From a set of 12 crystals that contain titanium, a crystal with a Debye temperature of 355.37 K (tolerance 20.00 K) is sought. The calculations are carried out with PBEsol in the unnamed plane-wave code, for one candidate at a time. For each candidate, the mean nearest-neighbour distance is available from earlier work and appears in the table below.

| candidate | structure | mean nearest-neighbour distance (Å) |
|---|---|---|
| Ti2SiGeO8 | Immm | 1.8459 |
| Sr3ZrTiRuO9 | P3m1 | 2.1179 |
| NaLaTi2O6 | P4/mmm | 2.0754 |
| TiV2N | P4/nmm | 2.1032 |
| Zr4Ti4Cu3Ag | I4mm | 2.7275 |
| TiCuAgRu | P4mm | 2.5739 |
| ZrTiC2 | I4_1/amd | 2.2031 |
| TiTa2N | P4/nmm | 2.2092 |
| Ti2Ta2VN5 | P-6m2 | 2.1326 |
| Zr2TiNiSi4 | Pm | 2.4897 |
| TiVMoC2 | R3m | 2.0726 |
| Mg2TiGeSe6 | R3 | 2.5393 |

In earlier results for crystals that contain titanium, those with a larger mean nearest-neighbour distance have, for the most part, a lower Debye temperature. The selection of candidates takes this into account.

Calculated first, NaLaTi2O6 gives a Debye temperature of 649.03 K.

With the value too high, Zr2TiNiSi4 is chosen next for its larger mean nearest-neighbour distance of 2.4897 Å. The calculation returns 354.15 K.

This is close enough to the target of 355.37 K, and the search concludes with this crystal after two runs.